We are looking among 10 crystals that contain strontium for one with a c-axis Drude plasma energy of 1.7 eV, to within 0.2 eV. Each candidate is calculated separately with PBEsol in the unnamed plane-wave code.

Earlier calculations give the volume per atom for each candidate, as listed below.

| candidate | structure | volume per atom (Å³) |
|---|---|---|
| SrSi2 | I4_1/amd | 22.024 |
| SrSi2 | R-3m | 24.251 |
| SrZn5 | P6/mmm | 17.750 |
| SrGa2Ag3 | P6/mmm | 20.236 |
| SrGa2Ir3 | P6/mmm | 17.439 |
| SrGa3Pt | I4mm | 20.111 |
| SrNiGe3 | I4mm | 18.579 |
| SrGe4 | I4/mmm | 22.230 |
| SrPtAs | P6_3/mmc | 23.150 |
| SrSn2Sb2 | P-3m1 | 32.416 |

Earlier results for crystals that contain strontium show that those with a larger volume per atom mostly have a lower c-axis Drude plasma energy. We use this to guide the choice among the candidates.

1. We start with SrGa2Ag3, which gives 6.6 eV.
2. Too high. The next candidate is SrSn2Sb2, with a larger volume per atom of 32.416 Å³, and it gives 1.6 eV.

That is within the tolerance, so this is the crystal we were looking for.